Selection by mean nearest-neighbour distance from crystals that contain strontium

Candidates are taken from 10 crystals that contain strontium and calculated one by one with GPAW at the PBEsol level, until one has a mean nearest-neighbour distance within 0.030 Å of 2.968 Å.

The following table lists the known mean atomic mass of each candidate.

```
candidate,structure,mean atomic mass (u)
Sr3TeO2,P-3m1,70
Sr2SbCl,P4/mmm,83
SrZnH2F2,Cmmm,32
Sr2ZrMoO6,P4/mmm,46
BaSrPb2O6,P4/mmm,74
SrCuSnO4,I4mm,48
BaSrTaSnO6,P4/mmm,62
SrAlSn,P-6m2,78
Na2SrSiS4,P-42_1m,36
Sr2BiSbO6,C2/m,60
```

In earlier results for crystals that contain strontium, mean atomic mass and mean nearest-neighbour distance mostly rise together: a higher mean atomic mass means a larger mean nearest-neighbour distance. This informs which candidate is tried.

1. The search starts with Sr2ZrMoO6, which gives 2.173 Å.
2. This is too low, so a crystal with a higher mean atomic mass is next: Sr2SbCl, with 83 u. It gives 2.987 Å.

This crystal fits the search, which ends after two runs.